I want to find which of 12 crystals of space group P3m1 that contain sulfur has a band gap of 1.56 eV, within 0.05 eV. I calculate the band gap for one candidate at a time with r2SCAN+D3(BJ) in GPAW.

The mean nearest-neighbour distance for every candidate is known from previous runs. Here they are:

| candidate | mean nearest-neighbour distance (Å) |
|---|---|
| Ga2SeS | 2.3977 |
| W2SeS3 | 2.4262 |
| Ga8Se5S3 | 2.4094 |
| TaWSeS3 | 2.4556 |
| MgZn2S3 | 2.3341 |
| ZnCdSeS | 2.4395 |
| Zn2HgS3 | 2.3473 |
| In4TeSe2S | 2.6607 |
| W4TeSe4S3 | 2.4956 |
| Mo2SeS3 | 2.4227 |
| HfTiS4 | 2.4833 |
| HfTiSe2S2 | 2.5241 |

Earlier results for crystals of space group P3m1 that contain sulfur show that those with a larger mean nearest-neighbour distance mostly have a smaller band gap. I use this to choose the next candidate.

Starting with MgZn2S3, I get a band gap of 2.99 eV. Too high. I moved to W4TeSe4S3, whose mean nearest-neighbour distance is larger (2.4956 Å), and got 0.58 eV. The last two results point, along a straight line, to a mean nearest-neighbour distance near 2.4299 Å. I ran W2SeS3, whose mean nearest-neighbour distance is 2.4262 Å, and got 0.98 eV. That falls short, so I went to a smaller mean nearest-neighbour distance with Ga2SeS (2.3977 Å): 1.66 eV. By a straight line through the last two points, the target lies at a mean nearest-neighbour distance of about 2.4019 Å. Of the candidates left, Ga8Se5S3 is closest with 2.4094 Å. It gives 1.59 eV. That matches 1.56 eV within tolerance, so I have my crystal.